Calculations with BLYP in Quantum ESPRESSO were run on one candidate at a time to find which of 9 crystals that contain sodium had a minimum direct gap of 3.063 eV, within 0.200 eV. All structures used here had been relaxed beforehand with PBEsol.

Each candidate is listed below with its mean atomic mass, which was known before the search.

```
candidate  structure  mean atomic mass (u)
NaAgICl       P4/mmm                    73
NaAsF6           R-3                    26
NaTaSe3          R3c                    88
NaBiF6           R-3                    43
NaPF6            R-3                    21
NaTaO3           R3c                    50
Na4LiF5         R-3m                    19
NaInICl       P4/mmm                    75
CsNaICl       P4/mmm                    80
```

Among crystals that contain sodium, a higher mean atomic mass had mostly gone with a smaller minimum direct gap in earlier results, and the choice was guided by this.

The first candidate was NaTaO3, with a minimum direct gap of 2.856 eV. To bring the value up toward the target, NaBiF6 was taken next for its lower mean atomic mass of 43 u. The result was 3.108 eV. This crystal was within the tolerance of the target, and the search ended after two runs.